Target: a band gap of 3.024 eV (tolerance 0.010 eV) for Mg2Ge2N3Cl3 (R3), adjusted through the biaxial strain in the (10-10) plane. Method: HSE06, VASP. The structures used in these calculations had previously been relaxed with PBEsol. Within this data set, the setting takes the values 0, +1.2, +2.4 and +3.6 % only.

At 0 %, the first calculation yields 3.103 eV. A value that is too high at the very end of the range leaves only the settings on one side to be tried, and the search accordingly moved to +2.4 %, where the result was 2.941 eV. A linear estimate based on the last two runs gives about +1.2 %. Of the available settings, +1.2 % is closest. It yields 3.023 eV. This meets the target within the tolerance, so the search terminates.

The complete set of runs, in the order performed, is given in the following table.

| strain (%) | band gap (eV) |
|---|---|
| 0 | 3.103 |
| 2.4 | 2.941 |
| 1.2 | 3.023 |